Task: among 8 crystals of three elements, find one with an onset of strong absorption of 2.48 eV, within 0.10 eV. Each candidate is calculated in turn with TM in VASP 6.6.1.

Earlier calculations provide the band gap. The table shows it for each candidate.

```
candidate         structure  band gap (eV)
ZrGeO3     cubic perovskite          1.360
GeSnO3     cubic perovskite          1.750
Ca4H7F                P-43m          1.149
TiGeO3     cubic perovskite          1.990
Ca4H3F5               P-43m          4.802
CaHF           half-Heusler          4.605
GeSiO3     cubic perovskite          2.401
HfGeO3     cubic perovskite          1.455
```

Earlier results for crystals of three elements help here. In these, the onset of strong absorption is mostly higher when the band gap is larger.

We begin with GeSnO3 and get 2.93 eV. Too high. Next is ZrGeO3, whose band gap is smaller (1.360 eV). The result is 2.48 eV. So this is the crystal we wanted. It meets 2.48 eV.